Search over share of P replaced by As for a set lattice parameter c of AlGa2P3 (Cc)

The question is which share of P replaced by As brings the lattice parameter c of AlGa2P3 (Cc) to 7.747 Å, within 0.020 Å. Calculations with MACE-MPA-0 in MACE 0.3.16 answer it. The available settings are 0, 16.7, 50, 83.3 and 100 %. No others can be run.

The search starts at 0 %. The result is 7.490 Å. The first setting lay at the edge of the range. The resulting value was too low. The search could only continue in one direction. It continued with 50 %. The value there is 7.628 Å. A straight line through the last two results points to roughly 93 %. The next run uses 100 %, the nearest setting. It yields 7.801 Å. The linear estimate from the last two runs is about 84 %. The closest setting on offer is 83.3 %. The result is 7.746 Å. The result lies within the tolerance. No further runs are needed.